For BaCu2O2 (I4_1/amd), the biaxial strain in the (110) plane was sought at which the in-plane stress equalled −3.32 GPa to within 0.30 GPa. The in-plane stress was calculated with HSE06 using VASP. No settings other than -3, -1.5, +1.5 and +3 % could be used for the runs.

Starting at +1.5 %, the calculation gave a value of 1.59 GPa.

The current value was too high, and because more stretching needs more tensile stress, the search turned to the side this implied. At −1.5 % the result was −1.66 GPa.

Drawing a straight line through the two most recent results gave an estimate of about −3.0 %. At −3 %, the nearest setting available, the value was −3.24 GPa.

With −3.24 GPa at −3 %, the target of −3.32 GPa was met. In total, three runs were made.

The runs described above are listed below in the order in which they were made.

```
strain (%)  in-plane stress (GPa)
1.5                          1.59
−1.5                        −1.66
−3                          −3.24
```